# Picking out a crystal of wanted effective hole mass from crystals of four elements

Target: an effective hole mass of 0.262 mₑ, within 0.040 mₑ, from a pool of 12 crystals of four elements. Each run covers one candidate, using revPBE in GPAW. Prior to these calculations, each structure was relaxed using PBEsol. For each candidate, the band gap from earlier calculations is as follows.

```
candidate         band gap (eV)
Ga6SbAsP4 (Pm)            0.611
TiSnPb2O6 (P4mm)          1.728
Zn3Cd3Te5Se (Cm)          0.532
BaSrTi2O6 (P4mm)          1.914
Al2GaIn3N6 (Cm)           0.831
YAlGaN3 (Cm)              2.474
MgZn2HgS4 (P3m1)          1.219
TiSnPb2O6 (I4mm)          2.518
Mg3Cd3Te5Se (Cm)          1.322
Cd6TeSe4S (Cm)            0.584
GePbSeS (Pmc2_1)          0.817
ZrSnPb2O6 (Pmm2)          2.300
```

Among crystals of four elements, a larger band gap has mostly gone with a larger effective hole mass in earlier results, and the search uses this as a guide.

1. The first candidate is YAlGaN3, with an effective hole mass of 1.276 mₑ.
2. The value lies above the target. Next is Cd6TeSe4S, whose band gap of 0.584 eV is smaller, and it gives 0.249 mₑ.

The search is therefore over: this crystal meets 0.262 mₑ.